Adjusting the biaxial strain in the (001) plane to obtain a chosen density of states at the Fermi level for Co3PtSi3Ge (Pm)

This study searches for the biaxial strain in the (001) plane that brings the density of states at the Fermi level of Co3PtSi3Ge (Pm) to 0.303 states/eV per atom, to within 0.006 states/eV per atom, using r2SCAN calculations in the unnamed code. Runs can be performed at -1.2, 0, +1.2 and +2.4 %, and at no settings in between.

We start at +2.4 %, where the calculation yields 0.338 states/eV per atom. The opening run sat at one end of the available settings, and the value it produced was too high. The remaining candidates all lie on one side, so +1.2 % comes next. Its result is 0.299 states/eV per atom. This meets the target of 0.303 states/eV per atom within the tolerance, so the search stops after two runs.